This section determines the share of Si replaced by Ge that brings the distance to the site's neighbours of ZrTiPd2Si4 (Pm) to 2.663 Å within 0.004 Å. The calculations use r2SCAN in VASP 6.6.1. We can run the calculation only at 0, 6.25, 12.5 and 25 %.

We begin at 6.25 % and obtain 2.720 Å.

Too high a value and only one run leave the direction open. A second calculation at 25 % returns 2.742 Å.

The last run lies further from the target than the one before, so we cross to 0 %. It returns 2.664 Å.

This meets the target 2.663 Å within the tolerance and ends the search after three runs.